Our target is a maximum zone-centre phonon frequency without LO shift of 808.52 cm⁻¹, within 20.00 cm⁻¹, among 11 crystals of space group Cm. The maximum zone-centre phonon frequency without LO shift is calculated one crystal at a time with SevenNet-0 in SevenNet.

Here is the mean nearest-neighbour distance for each candidate, taken from earlier calculations.

```
candidate	mean nearest-neighbour distance (Å)
Al2In3BN6	1.8672
TaNb5C3N3	2.1918
Fe2CoNi	2.4436
Al2In3BAs6	2.3997
ZnIn4SnN6	2.1065
Al2In3BP6	2.2968
Hg2SeS	2.6357
LuGaO3	1.8902
Si5Sn7	2.5501
Y2Sc3InN6	2.2857
Ga5InSb3As3	2.5627
```

We can use a trend from earlier results. For crystals of space group Cm, the maximum zone-centre phonon frequency without LO shift is mostly lower where the mean nearest-neighbour distance is larger.

The first candidate is ZnIn4SnN6, and its maximum zone-centre phonon frequency without LO shift comes out as 561.81 cm⁻¹. That is too low, so next we take a crystal with a smaller mean nearest-neighbour distance: Al2In3BN6, whose mean nearest-neighbour distance is 1.8672 Å. It gives 864.15 cm⁻¹. Going by a straight line through the last two points, a mean nearest-neighbour distance of about 1.9112 Å should hit the target. The nearest candidate left is LuGaO3 (1.8902 Å), giving 766.27 cm⁻¹. Let's close this search. Our rule and the runs so far tell us the right crystal should sit between 1.8672 Å and 1.8902 Å in mean nearest-neighbour distance. There is no remaining candidate in that interval. Of everything we computed, LuGaO3 came closest, with 766.27 cm⁻¹.